The question here is which of 13 crystals that contain gallium has a band gap of 0.551 eV, to within 0.060 eV. We calculate the band gap for one candidate at a time with LDA in Quantum ESPRESSO. For the structures, we used geometries relaxed with PBE+D3(BJ). The mean atomic mass of all candidates is already available, as shown in the following table.

| candidate | mean atomic mass (u) |
|---|---|
| GaCuBr4 (P2/m) | 75.48 |
| ScGaO3 (P3m1) | 32.54 |
| GaSe (P6_3mc) | 74.35 |
| Ga2Tl2TeSe3 (P3m1) | 114.09 |
| Ga3P3H2 (R3m) | 38.01 |
| AlGaB2N4 (P3m1) | 21.79 |
| GaS (R3m) | 50.89 |
| AlGaIn4Se3S3 (Cm) | 74.09 |
| Ga4Te2SeS (P3m1) | 80.64 |
| Ga4TeSeS2 (P3m1) | 68.70 |
| GaAlN2 (P-6m2) | 31.18 |
| GaSbTeSe2 (R3m) | 95.41 |
| GaTe (R3m) | 98.66 |

For crystals that contain gallium, previous results suggest that the band gap is usually smaller when the mean atomic mass is higher. This steers the search. For AlGaIn4Se3S3, the first candidate, the calculated band gap is 1.163 eV. Since the value is too high, a crystal with a higher mean atomic mass comes next. That is GaSbTeSe2, at 95.41 u, and it yields 0.000 eV. The linear estimate from the last two results is a mean atomic mass of about 85.31 u. The closest remaining candidate is Ga4Te2SeS, at 80.64 u, which gives 0.357 eV. From a straight line through the last two results, the mean atomic mass we want is about 72.61 u. The nearest remaining candidate is GaSe (74.35 u), giving 0.549 eV. The result meets the target of 0.551 eV, so this is the crystal we wanted.